### Finding the share of S replaced by Se that gives As2S3 (single layer) a chosen mean nearest-neighbour distance

What share of S replaced by Se gives As2S3 (single layer) a mean nearest-neighbour distance of 2.3152 Å, within 0.0060 Å? PBE calculations in VASP 6.6.1 provide the answer. Calculations are available only at 0, 33.3, 50, 83.3 and 100 %.

The first run, at 100 %, gives 2.4235 Å. At the first setting, which lies at one end of those available, the value is too high. It follows that the next candidate is 50 %. This run gives 2.3310 Å.

Since the last step fell short, the search moves on to 33.3 %, which gives 2.3153 Å. That lies close enough to the target of 2.3152 Å, and the search stops here.

The complete set of runs, in chronological order, is given in the table.

| share replaced (%) | mean nearest-neighbour distance (Å) |
|---|---|
| 100 | 2.4235 |
| 50 | 2.3310 |
| 33.3 | 2.3153 |